The longitudinal speed of sound of BN (zinc blende) is to be brought to 7.8 km/s, within 0.3 km/s, by adjusting the share of N replaced by As. Each setting is calculated with PBEsol using VASP 6.6.1. Calculations are available only at the following settings: 0, 25, 50, 75 and 100 %.

At 75 %, the first run yields 8.5 km/s.

This is too high, and one run does not show which way to move, so a second run is made at 50 %. It gives 9.5 km/s.

A linear estimate based on the last two runs gives about 92 %. Taking the nearest available setting, 100 %, the result is 7.7 km/s.

This value is acceptable, being within the tolerance, and the search concludes with three runs in all.